### Search over share of Ga replaced by In for a target lattice parameter c in Al5Ga3Sb4As4 (Cm)

At which share of Ga replaced by In does the lattice parameter c of Al5Ga3Sb4As4 (Cm) reach 8.516 Å, within 0.020 Å? Calculations with HSE06 in the unnamed plane-wave code answer this question. Calculations can only be run at 0, 33.3, 66.7 and 100 %.

The first run, at 66.7 %, gives 8.635 Å.

The result exceeds the target. To find which way to move, a second run is made at 100 %, with 8.711 Å.

According to a straight line through the last two runs, about 15 % should meet the target. The run at 0 %, the closest setting, gives 8.475 Å.

Since the results at 0 % and 66.7 % bracket the target, 33.3 % is tried next and gives 8.555 Å.

Although 8.516 Å lies between the results for 0 % and 33.3 %, two neighbouring settings, neither is within the tolerance, and the search stops without a match. The nearer is 33.3 %, giving 8.555 Å. Linear interpolation between them reaches the target at about 17 %.